Sought is the crystal among 10 films with (11-20) faces with a density of states near the Fermi level of 0.52 states/eV per atom, within 0.03 states/eV per atom. The density of states near the Fermi level is calculated one candidate at a time with r2SCAN+rVV10 in the unnamed code. For each candidate, the mean nearest-neighbour distance from previous calculations is shown in the table below.

```
candidate,crystal structure,film,mean nearest-neighbour distance (Å)
Co2NiSi6(11-20),P-3m1,7.5 Å,2.2888
ThAl2(11-20),P6/mmm,6.6 Å,2.7960
WMoN2(11-20),P3m1,4.4 Å,1.9600
WSiC2(11-20),P3m1,6.2 Å,1.8757
LiNiSO(11-20),P3m1,4.5 Å,1.9674
MoGeO2(11-20),R-3m,5.6 Å,2.0231
Al3Ni2(11-20),P-3m1,4.0 Å,2.3988
LaI(11-20),NiAs type,4.0 Å,3.3449
InCu2Sb(11-20),P-6m2,12.6 Å,2.5678
Zr2TaSiC4(11-20),P3m1,8.5 Å,2.0042
```

The choice is guided by a trend seen in earlier results for films with (11-20) faces: the mean nearest-neighbour distance and the density of states near the Fermi level mostly rise together.

The first candidate is MoGeO2(11-20), with a density of states near the Fermi level of 0.26 states/eV per atom. This is too low, so a crystal with a larger mean nearest-neighbour distance is taken next: Co2NiSi6(11-20), with 2.2888 Å. It gives 0.51 states/eV per atom. The crystal sought is thus identified after two runs.